We wish to know the biaxial strain in the (001) plane at which the volume per atom of Si2SnO6 (C222) comes to 16.40 Å³, give or take 0.02 Å³. Calculations with MACE-MPA-0, carried out in MACE 0.3.16, will settle the question. Only the settings -1.6, -0.8, 0, +0.8 and +1.6 % can be computed. Intermediate values are not available.

A first calculation at +0.8 % yields 16.56 Å³.

Our value is too high at this stage. Since stretching a crystal usually gives it more volume, the next setting to try is 0 %, and it gives 16.49 Å³.

Drawing a straight line through the two most recent results, we expect the target near -1.03 %. We therefore run at -0.8 %, the closest setting to hand, and obtain 16.40 Å³.

We are within the tolerance, so the search is complete.